Search among crystals that contain titanium for a target density of states near the Fermi level

Which of 13 crystals that contain titanium has a density of states near the Fermi level of 0.29 states/eV per atom, within 0.02 states/eV per atom? To answer this, PBEsol calculations in Quantum ESPRESSO were run for one candidate at a time. The mean nearest-neighbour distance of each candidate was known from earlier calculations and is listed below.

| candidate | structure | mean nearest-neighbour distance (Å) |
|---|---|---|
| Y2Ti2S3O3 | P-4m2 | 2.204 |
| HfTi2CN2 | Immm | 2.158 |
| TiAl2W5 | P-4m2 | 2.543 |
| TiPtSi2 | Pmmm | 2.597 |
| Ti3Nb2N5 | Immm | 2.109 |
| TiWCN | R3m | 2.115 |
| TiCo2Ir | P4/mmm | 2.571 |
| TiTaC2 | P-6m2 | 2.098 |
| Ca2TiNbO6 | P4/mmm | 2.112 |
| TiAl3 | Cu3Au type | 2.790 |
| Ti2CN | R-3m | 2.123 |
| TiWC2 | P-6m2 | 2.165 |
| TiWN | P4/nmm | 2.131 |

The search drew on earlier results for crystals that contain titanium, in which a larger mean nearest-neighbour distance mostly coincided with a higher density of states near the Fermi level.

The search began with Ti2CN, which gave 0.32 states/eV per atom. Too high. A smaller mean nearest-neighbour distance was sought, and Ti3Nb2N5, at 2.109 Å, gave 0.44 states/eV per atom. The rule of thumb failed for Ti3Nb2N5, whose result lay further from the target. The mean nearest-neighbour distance was therefore not the whole story, and the search proceeded. Since the value exceeded the target, TiTaC2 was chosen for its smaller mean nearest-neighbour distance of 2.098 Å. Its result was 0.29 states/eV per atom. This was the crystal sought, and the search for 0.29 states/eV per atom ended after three runs.